# Screening antimony-doped crystals by change in volume per atom

Target: a change in volume per atom of 4.1 %, within 0.2 %, among 10 antimony-doped crystals. Candidates were calculated one by one with PBEsol in VASP 6.6.1. For each candidate, the distance to the site's neighbours from earlier calculations is as follows:

```
candidate    crystal structure                                                                defect  mean distance to neighbours (Å)
Cd3TeSeS                  P3m1  Sb-doped, −1.5% biaxial strain in the (0001) plane, cell of 24 atoms                            2.738
Ag3Au3Sn2                P-6m2                                            Sb-doped, cell of 24 atoms                            2.991
SiGe3                      R3m                                            Sb-doped, cell of 28 atoms                            2.616
CdS2                      Pa-3                                            Sb-doped, cell of 24 atoms                            2.416
Y2Sc2Si3                 P-6m2                                            Sb-doped, cell of 28 atoms                            3.090
Mg2Zn2Te3Se                 Pm     Sb-doped, +2% biaxial strain in the (001) plane, cell of 32 atoms                            2.717
LaSn3               Cu3Au type                                            Sb-doped, cell of 32 atoms                            3.356
MnO2                  P4_2/mnm                                            Sb-doped, cell of 24 atoms                            1.970
Co2NiS4                 spinel                                            Sb-doped, cell of 28 atoms                            2.466
Sr3Sn2O7                  Cmcm                                            Sb-doped, cell of 24 atoms                            2.057
```

Going by earlier results for antimony-doped crystals, candidates with a larger distance to the site's neighbours should mostly have a smaller change in volume per atom, so the choice is made on that basis. The search starts with Sb-doped Y2Sc2Si3, giving 3.1 %. Below the target, hence a smaller distance to the site's neighbours: Sb-doped Cd3TeSeS, with 2.738 Å, gives 0.5 %. Sb-doped Cd3TeSeS does not follow the rule of thumb: its result lies further from the target, so the distance to the site's neighbours alone is not enough. We continued. Since the value falls short, we chose Sb-doped MnO2, with a smaller distance to the site's neighbours of 1.970 Å, and obtained 4.2 %. So this is the one, and the search is complete after three runs.